We're searching for the share of Pb replaced by Ba that gives PbSO3 (Pnma) a formation energy of -1.833 eV/atom, plus or minus 0.050 eV/atom, by running PBEsol in Quantum ESPRESSO at several settings. We can only run the calculation at a fixed set of settings, namely 0, 25, 50, 75 and 100 %.

The first run, at 75 %, gives -2.041 eV/atom. That's under the target, and a single run doesn't show the direction. So we try 25 %, and that gives -1.586 eV/atom. A linear estimate from the last two points puts the target near 52 %. So we go to 50 %, the closest available setting, and get -1.813 eV/atom. This is close enough to the target of -1.833 eV/atom, and we can stop.